To identify the pressure giving a density of 6.591 g/cm³ (tolerance 0.020 g/cm³) for InGaZnO4 (R3m), we performed LDA calculations in VASP at several settings. Runs are available at 0, 2.5, 5 and 10 GPa and at no other settings.

Starting at 2.5 GPa, we obtain 6.634 g/cm³.
Because pressure raises the density, a result that is too high points towards 0 GPa. The calculation at that setting gives 6.549 g/cm³.
The search ends without a setting inside the tolerance. The results for 0 GPa and 2.5 GPa, which are neighbours in the list of available settings, bracket the target of 6.591 g/cm³. The nearer result is that for 0 GPa, namely 6.549 g/cm³, and a straight line between the two would meet the target at about 1.2 GPa.